Search over share of Hg replaced by Zn for a target density in Hg3Te2S (P3m1)

We search for the share of Hg replaced by Zn at which the density of Hg3Te2S (P3m1) reaches 6.4 g/cm³ within 0.2 g/cm³, using Stillinger-Weber calculations in LAMMPS. The available settings are limited to 0, 11.1, 44.4, 77.8 and 100 %.

Our starting point is 100 %, with a result of 5.2 g/cm³.

Because the first run already sits at the end of the available range and its result is too low, the search continues on the one remaining side with 77.8 %, which yields 6.0 g/cm³.

A further step in the same direction, to 11.1 %, gives 7.8 g/cm³.

We narrow the range between 11.1 % and 77.8 % with a run at 44.4 %, which yields 7.0 g/cm³.

The search ends without a match. The neighbouring settings 44.4 % and 77.8 % bracket the target of 6.4 g/cm³, yet both results lie outside the tolerance. 77.8 % comes closest, at 6.0 g/cm³, and a straight line between the two results crosses the target near 64 %.